### Target formation energy within crystals that contain yttrium

This search goes through 12 crystals that contain yttrium, one at a time, until one shows a formation energy of -1.31 eV/atom within 0.10 eV/atom. Method: MACE-MPA-0 in MACE. Each candidate and its mean nearest-neighbour distance, computed earlier:

```
candidate	structure	mean nearest-neighbour distance (Å)
YAgO2	P6_3/mmc	2.14
YMn6Si3Ge2Sn	P-6m2	2.55
Y2ScGaN4	R-3m	2.30
La2YScO6	P3m1	2.30
Cs2Y2Hg2Se3S3	Cm	2.79
YAu2	I4/mmm	3.03
YTaCu2Si4	P4mm	2.53
LaYMgO4	Aem2	2.12
LaYSc2O6	R3	2.16
Y2Sc2AlInSb6	P2/m	2.99
NdYO3	P3m1	2.33
YSc6InN8	Pmm2	2.25
```

Guide for the choice: in earlier results for crystals that contain yttrium, mean nearest-neighbour distance and formation energy mostly rise together, a larger mean nearest-neighbour distance with a higher formation energy.

First candidate: YSc6InN8, with a formation energy of -1.62 eV/atom.

To raise the result, the next crystal has a larger mean nearest-neighbour distance: NdYO3, at 2.33 Å. Its calculation gives -3.56 eV/atom.

NdYO3 breaks the rule of thumb: its result lies further from the target. The mean nearest-neighbour distance does not settle everything, and the search continues. Since the value is too low, Cs2Y2Hg2Se3S3 is tried next for its larger mean nearest-neighbour distance of 2.79 Å. It gives -1.27 eV/atom.

Found after three runs: this crystal is within the tolerance of the target value.